Which of these 12 crystals that contain tellurium has a longitudinal speed of sound of 3.511 km/s, within 0.030 km/s? To find out, we calculate the longitudinal speed of sound candidate by candidate, with PET-OMat-S+D3(BJ) in UPET 0.3.1.

The following table shows the mean atomic mass for all candidates, taken as known.

| candidate | mean atomic mass (u) |
|---|---|
| Mg2TeS (P3m1) | 52.07 |
| Zn3Cd3Te4S2 (Pm) | 92.32 |
| Mg2Cd2HgTe5 (C2) | 111.20 |
| AlAgHg2Te4 (I-42m) | 130.80 |
| MgZn2Cd2Te5 (R3m) | 101.79 |
| CdCu2SiTe4 (Aem2) | 97.25 |
| Hg4TeS3 (P-43m) | 128.27 |
| Sb4Te5Se (Cm) | 120.40 |
| Cd2TeS (P-4m2) | 96.12 |
| ZnHg4Te5 (Imm2) | 150.57 |
| MgCd6Hg5Te6S6 (P31m) | 110.82 |
| MgZn2Te2Se (I-4m2) | 81.54 |

Earlier results for crystals that contain tellurium show that those with a higher mean atomic mass mostly have a lower longitudinal speed of sound. We use this to guide the choice of candidates. We begin with Mg2Cd2HgTe5, which gives 3.099 km/s. The result is below the target. We therefore choose a candidate with a lower mean atomic mass, namely Zn3Cd3Te4S2 at 92.32 u, and obtain 3.609 km/s. The last two results give a linear estimate. The target should lie at a mean atomic mass of about 95.95 u. Among those left, Cd2TeS is closest at 96.12 u. It yields 3.494 km/s. This crystal is the one we were looking for, so the search ends here.